At which strain along [010] under uniaxial stress does Si2Ge3Sn3 (Pmm2) reach a volume per atom of 26.69 Å³, within 0.02 Å³? We determine this by PBE+D3(BJ) calculations with CP2K. Keep in mind that calculations are possible at -1, 0, +1 and +2 % and at no other settings.

Run 1 is made at 0 %. Result: 26.86 Å³.

Known from physics: stretching a crystal usually gives it more volume. With the current value too high, the search moves to −1 % and obtains 26.70 Å³.

With this, the target of 26.69 Å³ is met within the tolerance, and the search stops.